This entry searches 9 crystals that contain indium for one with a formation energy of -0.2731 eV/atom, allowing 0.0300 eV/atom. I calculate candidates in turn with r2SCAN+D3(BJ)-ATM, using the unnamed code.

The mean atomic mass of each candidate is already known and is listed below.

```json
[
  {"candidate": "In6Sb2As3P", "structure": "Cm", "mean atomic mass (u)": 99.0},
  {"candidate": "InHO", "structure": "Fddd", "mean atomic mass (u)": 43.9},
  {"candidate": "InAuTe2", "structure": "I-42d", "mean atomic mass (u)": 141.7},
  {"candidate": "GaInSe2", "structure": "P-6m2", "mean atomic mass (u)": 85.6},
  {"candidate": "In4SbP3", "structure": "P-43m", "mean atomic mass (u)": 84.2},
  {"candidate": "In2Cd3Ag3", "structure": "Fmmm", "mean atomic mass (u)": 111.3},
  {"candidate": "AlGaIn4As6", "structure": "Cm", "mean atomic mass (u)": 83.8},
  {"candidate": "Al2GaIn2P5", "structure": "R3m", "mean atomic mass (u)": 50.8},
  {"candidate": "YV2InO8", "structure": "I-4", "mean atomic mass (u)": 36.1}
]
```

The choice is guided by earlier results for crystals that contain indium. In these, crystals with a higher mean atomic mass mostly also have a higher formation energy.

1. In6Sb2As3P is calculated first and gives -0.0848 eV/atom.
2. Too high, so I pick In4SbP3, whose mean atomic mass is lower at 84.2 u. Its result is -0.2839 eV/atom.

The search ends with In4SbP3, which gives -0.2839 eV/atom, close enough to -0.2731 eV/atom, after two runs.